At what thickness of a film with (110) faces does Li3ICl2 (I4/mmm) reach a minimum direct gap of 6.639 eV, within 0.010 eV? Calculations with PBE0@PBE in GPAW 26.7.0 can answer that, as follows. All structures used here come from an earlier relaxation with r2SCAN. Of all the settings one might want, only 5.5, 8.2, 11 and 13.7 Å can actually be computed.

At 13.7 Å the result is 6.575 eV.

At an end of the range, the first value was too low. There is nothing further out to try, so the search steps inward to 8.2 Å, where the value is 6.633 eV.

At 8.2 Å the result, 6.633 eV, is close enough to 6.639 eV, so the search ends after two runs.